This memo reports a search for the strain along [0001] under uniaxial stress at which SiO2 (P6_3/mmc) has a maximum zone-centre phonon frequency without LO shift of 1274.6 cm⁻¹, to within 1.0 cm⁻¹. All runs use non-SCC DFTB in DFTB+. Runs are available only at -0.8, 0, +0.8 and +1.6 %.

The first run, at 0 %, gives 1277.0 cm⁻¹. Since the value is too high and the direction is not yet known, a second run was made at +1.6 %. It gives 1267.5 cm⁻¹.

The target lies between the results at 0 % and +1.6 %, so +0.8 %, between the two, is next. It gives 1271.6 cm⁻¹. For the neighbouring settings 0 % and +0.8 %, the results sit on either side of 1274.6 cm⁻¹, but neither lies within tolerance. The search closes here without a match. Nearest is 0 % at 1277.0 cm⁻¹, and linear interpolation suggests about +0.36 %.